## WN (P6_3/mmc): biaxial strain in the (0001) plane required for a target density

Calculations with PBEsol in the unnamed plane-wave code determine at which biaxial strain in the (0001) plane the density of WN (P6_3/mmc) reaches 17.60 g/cm³ within 0.06 g/cm³. Runs exist for -4.5, -3, -1.5 and 0 % and for no other setting.

The calculation at 0 % comes first and gives 16.47 g/cm³. The current value is too low, and stretching a crystal usually lowers its density. Accordingly, -1.5 % is tried next and yields 16.82 g/cm³. A straight line through the last two runs reaches the target at about -4.8 %. The nearest available setting, -4.5 %, gives 17.57 g/cm³. This lies within tolerance, so the search stops after three runs.